## Finding a wanted change in volume per atom within point defects in crystals that contain sulfur

Among 10 point defects in crystals that contain sulfur, one with a change in volume per atom of -1.789 %, within 0.200 %, was sought. Candidates were calculated one after another with PET-OMAD-S+D3(BJ) in UPET 0.3.1. Values of distance to the site's neighbours for all candidates were available from earlier calculations and are tabulated below.

| candidate | crystal structure | defect | mean distance to neighbours (Å) |
|---|---|---|---|
| WMo3S8 | Pmm2 | I-doped, cell of 24 atoms | 2.708 |
| WS2 | P6_3/mmc | Te-doped, cell of 24 atoms | 2.683 |
| MgZn5Te3S3 | P3m1 | Se-doped, cell of 36 atoms | 2.482 |
| Bi2Sb2Se3S3 | R3m | Cl-doped, cell of 30 atoms | 3.055 |
| Bi2S2O | P4/nmm | 25% Sb | 2.254 |
| Cd2Hg4Te3S3 | P3m1 | 8.33% Ga | 2.341 |
| W2SeS3 | R3m | Sb-doped, cell of 24 atoms | 2.715 |
| Zn3Hg2S5 | R3m | P-doped, cell of 30 atoms | 2.294 |
| LiSbS2 | C2/c | 12.5% Sn, +0.5% biaxial strain in the (100) plane | 2.711 |
| W4Se5S3 | P3m1 | Br-doped, cell of 36 atoms | 2.582 |

Earlier results for point defects in crystals that contain sulfur showed that those with a larger distance to the site's neighbours mostly had a larger change in volume per atom. This trend guided the choice of candidates.

The first calculation, for I-doped WMo3S8, returned 3.663 %.

Too high. A smaller distance to the site's neighbours was sought, and Bi2S2O with 25% Sb, at 2.254 Å, gave -1.916 %.

With this result inside the tolerance, the crystal was identified and no further candidates were examined. The search used two runs.